This section identifies which of 10 crystals that contain tin has an effective hole mass of 0.940 mₑ, within 0.100 mₑ. We calculated candidates one by one with r2SCAN in VASP. Earlier calculations give the band gap of every candidate. These values are listed below.

<table>
<tr><th>candidate</th><th>band gap (eV)</th></tr>
<tr><td>Nb2SnO6 (P-3m1)</td><td>1.28</td></tr>
<tr><td>TiSnSe4 (I-4)</td><td>0.82</td></tr>
<tr><td>Si5GeSn2 (P-42m)</td><td>0.43</td></tr>
<tr><td>KLiSn4I10 (I422)</td><td>1.69</td></tr>
<tr><td>ZrGeSn2O8 (Cmm2)</td><td>2.58</td></tr>
<tr><td>ZrHfSn2O8 (P-1)</td><td>3.32</td></tr>
<tr><td>Sn2SO3 (R-3m)</td><td>2.37</td></tr>
<tr><td>Si3Ge5Sn2 (Imm2)</td><td>0.48</td></tr>
<tr><td>K2SnO3 (Pnma)</td><td>2.87</td></tr>
<tr><td>GeSn6C5 (P31m)</td><td>0.37</td></tr>
</table>

We guided the choice by a trend seen in earlier results for crystals that contain tin. Those with a larger band gap mostly show a larger effective hole mass.

Nb2SnO6 was calculated first. It gives 1.608 mₑ.

The result exceeds the target. Si3Ge5Sn2, with its smaller band gap of 0.48 eV, gives 0.097 mₑ.

A straight line through the last two results points to a band gap near 0.93 eV. The nearest candidate left is TiSnSe4 (0.82 eV), and it gives 0.680 mₑ.

The search ends here with no result. The band gap sought lies between 0.82 eV and 1.28 eV, as follows from the computed values and the search rule. None of the uncomputed candidates falls in this window. The closest result remains that of TiSnSe4, at 0.680 mₑ, against a target of 0.940 mₑ.